Searching films with (110) faces for the desired work function

This section follows a search through 10 films with (110) faces for a work function of 5.15 eV, with a tolerance of 0.05 eV, where each candidate was calculated in turn with PBEsol in VASP.

The following table gathers the mean nearest-neighbour distance of the candidates, taken from earlier calculations.

```
candidate       crystal structure                    film  mean nearest-neighbour distance (Å)
Sn(110)                  I4_1/amd                   4.1 Å                                 2.94
LaSb2(110)                   Cmce                   6.6 Å                                 3.04
AlFe3Co2(110)              P4/mmm                   7.9 Å                                 2.38
Cr2In(110)                 I4/mmm                  10.6 Å                                 2.39
MgSc(110)               CsCl type                   7.6 Å                                 3.03
Mn2Fe3Ni5(110)                  –  9 Å, Mn at the surface                                 2.44
AlRu(110)               CsCl type                   8.4 Å                                 2.56
IrSnO4(110)                I4_1md                   4.6 Å                                 1.96
VFe(110)                CsCl type                   6.0 Å                                 2.39
NbInNi2(110)               P4/mmm                   6.6 Å                                 2.54
```

Earlier results for films with (110) faces show that those with a larger mean nearest-neighbour distance mostly have a smaller work function, and this guided the choice of candidates.

The first calculation, for IrSnO4(110), gives a work function of 5.86 eV.

Since the result lies above the target, the next candidate has a larger mean nearest-neighbour distance. It is Cr2In(110), at 2.39 Å, and it gives 4.68 eV.

As the result falls short of the target, AlFe3Co2(110), with a smaller mean nearest-neighbour distance of 2.38 Å, is calculated next and gives 4.85 eV.

No untried candidate lies in the range where the search now points. The results so far, read together with the guiding rule, indicate a mean nearest-neighbour distance between 1.96 Å and 2.38 Å for the wanted crystal, and every candidate not yet computed lies outside it. The search therefore concludes here, with AlFe3Co2(110) at 4.85 eV as the closest result.